Films with (11-20) faces that contain sulfur: identification of a crystal with a target ionisation energy

To identify a crystal with an ionisation energy of 4.61 eV (tolerance 0.08 eV) among 15 films with (11-20) faces that contain sulfur, candidates were calculated sequentially with LDA in SIESTA. The calculations were performed on structures previously relaxed with PBE.

Values of band gap for each candidate, from earlier calculations, are listed below.

| candidate | crystal structure | film | band gap (eV) |
|---|---|---|---|
| Zn3Cd2SeS4(11-20) | R3m | 8.0 Å | 2.06 |
| SnPbSeS(11-20) | R3m | 6.4 Å | 0.50 |
| ZnHg2SeS2(11-20) | P3m1 | 8.3 Å | 1.18 |
| Y2Al2SO5(11-20) | – | 11 Å, S at the surface | 3.02 |
| MgZn4S5(11-20) | R3m | 5.8 Å | 2.89 |
| CdHgS2(11-20) | P3m1 | 6.3 Å | 1.78 |
| NaS(11-20) | P6_3/mmc | 4.5 Å | 1.70 |
| Pb2SeS(11-20) | R-3m | 8.6 Å | 1.17 |
| Y4CdAs4S(11-20) | R3m | 4.5 Å | 0.84 |
| Mg3Se2S(11-20) | P3m1 | 4.2 Å | 3.23 |
| LiNbS3(11-20) | R3c | 6.3 Å | 1.04 |
| Zn2SeS(11-20) | – | 8 Å, S at the surface | 2.28 |
| AlInS3(11-20) | R3c | 9.5 Å | 1.20 |
| Zn3Se2S(11-20) | P3m1 | 4.0 Å | 2.84 |
| Cd2SeS(11-20) | P3m1 | 8.6 Å | 1.71 |

For films with (11-20) faces that contain sulfur, earlier results indicate that a larger band gap mostly goes with a higher ionisation energy. The next candidate is chosen on this basis.

The search starts with Mg3Se2S(11-20), which gives 6.59 eV. Since the value is above the target, AlInS3(11-20) is chosen next for its smaller band gap of 1.20 eV. It yields 6.22 eV. Too high. Moving to a smaller band gap, the next run is SnPbSeS(11-20) (band gap 0.50 eV), with a result of 4.60 eV. The crystal therefore matches the target, and no further candidates are needed.